**Picking from films that contain selenium by electron affinity**

Here the task is to find, among 9 films that contain selenium, a crystal whose electron affinity is 3.42 eV, with a tolerance of 0.03 eV. Each candidate is calculated separately with PBE, running Quantum ESPRESSO 7.5. I start from the band gap of the candidates, which is known from earlier calculations:

| candidate | crystal structure | film | band gap (eV) |
|---|---|---|---|
| ZnSe(110) | zinc blende | 8.1 Å | 1.842 |
| ZnHgTeSe(11-20) | R3m | 6.6 Å | 1.116 |
| Pb6Te2SeS3(110) | P2/m | 11.5 Å | 0.525 |
| Mg2Cd3Te4Se(010) | Cm | 4.6 Å | 2.270 |
| MgZn4SeS4(11-20) | R3m | 5.9 Å | 2.602 |
| Zn4TeSeS2(010) | Cm | 4.0 Å | 2.594 |
| ZnBeSe2(110) | I-42d | 9.7 Å | 2.488 |
| Zn2Hg2SeS3(11-20) | P3m1 | 8.2 Å | 1.290 |
| Zn4TeSe2S(11-20) | P3m1 | 10.2 Å | 1.577 |

Within films that contain selenium, earlier results point to a trend: the band gap and the electron affinity mostly move in opposite directions. I choose the next candidate with this in mind.

The first candidate is ZnBeSe2(110). It gives 3.37 eV. The result is too low. The next candidate should have a smaller band gap, so I take Mg2Cd3Te4Se(010), with 2.270 eV, and obtain 3.43 eV. That is within the tolerance, so this is the crystal I was looking for.